Screening crystals of space group F-43m for a given minimum direct gap

Search over 10 crystals of space group F-43m for a minimum direct gap of 3.407 eV, to within 0.100 eV. Calculations: PBEsol in CP2K, one crystal at a time. All crystal structures had first been relaxed with PBE. The table gives the mean atomic mass of every candidate, already known before the search.

| candidate | mean atomic mass (u) |
|---|---|
| LaTiAlSnO6 | 42.8 |
| BaSrZrHfO6 | 59.1 |
| ZnCdCo4O8 | 38.7 |
| CaCdCo4O8 | 36.9 |
| CdCo4HgO8 | 48.3 |
| BaSrHfSnO6 | 61.8 |
| SiGe5N8 | 35.9 |
| MgCdCo4O8 | 35.7 |
| BaSrMgWO6 | 52.9 |
| BaSrMgTeO6 | 47.3 |

For crystals of space group F-43m, a higher mean atomic mass has mostly gone with a larger minimum direct gap in earlier results. This guides the choice here.

Started with MgCdCo4O8. Its minimum direct gap comes out at 0.458 eV. That is below the target. Moved to a higher mean atomic mass with BaSrZrHfO6, at 59.1 u. Result: 3.381 eV. Match found: this is the crystal that was looked for. Search closed.